The task is to find, among 10 films that contain oxygen, one with an ionisation energy of 7.2 eV, within 0.2 eV. Candidates are calculated one after another with HSE06 in VASP. The atomic positions and cell shapes had already been relaxed with r2SCAN, not with the method used for these calculations.

Earlier calculations provide the band gap of all candidates, listed here.

\begin{tabular}{lrrr}
\hline
candidate & crystal structure & film & band gap (eV) \\
\hline
MgZnO2(11-20) & P3m1 & 8.2 Å & 3.781 \\
ZnO(110) & rock salt & 6.0 Å & 1.547 \\
KMgNiIO6(11-20) & P312 & 10.4 Å & 1.911 \\
PbHBrO(100) & Pnma & 7.3 Å & 3.892 \\
BaSrO2(11-20) & P-6m2 & 5.5 Å & 1.718 \\
LaLuO3(11-20) & P3m1 & 7.5 Å & 3.863 \\
K2O(110) & antifluorite & 6.7 Å & 1.893 \\
V2O5(010) & Pmmn & 5.8 Å & 2.842 \\
MgO(11-20) & wurtzite & 8.3 Å & 4.558 \\
TiO2(001) & C2/m & 12.5 Å & 4.023 \\
\hline
\end{tabular}

Earlier results for films that contain oxygen show that those with a larger band gap mostly have a higher ionisation energy, and we use this to guide the choice. First, LaLuO3(11-20) is calculated, with a result of 5.1 eV. Since the result is below the target, the next candidate should have a larger band gap. We choose TiO2(001) (4.023 eV), which gives 7.9 eV. Since the result is above the target, the next candidate should have a smaller band gap. We choose PbHBrO(100) (3.892 eV), which gives 7.2 eV. With this result inside the tolerance, the search stops here, after three runs.